This study seeks the biaxial strain in the (001) plane that brings the volume per atom of Mg3ZnO4 (I4/mmm) to 9.439 Å³, within 0.030 Å³, by means of PET-OMAD-S+D3(BJ) calculations with UPET. The available runs are restricted to settings of 0, +1.2, +2.4 and +3.6 %.

A first calculation is made at 0 %, giving 9.240 Å³. The current value is too low. As stretching a crystal usually gives it more volume, the appropriate next setting is +2.4 %, for which the calculation returned 9.525 Å³.

A straight line through the last two runs reaches the target at approximately +1.7 %. The nearest available setting, +1.2 %, gives 9.381 Å³. The target of 9.439 Å³ lies between the results for +1.2 % and +2.4 %, which are neighbouring settings, but neither result falls within the tolerance. The closer of the two is +1.2 %, at 9.381 Å³. Linear interpolation between them reaches the target at approximately +1.7 %.

For reference, the complete sequence of runs is given in the following table.

```
strain (%)  volume per atom (Å³)
0                          9.240
2.4                        9.525
1.2                        9.381
```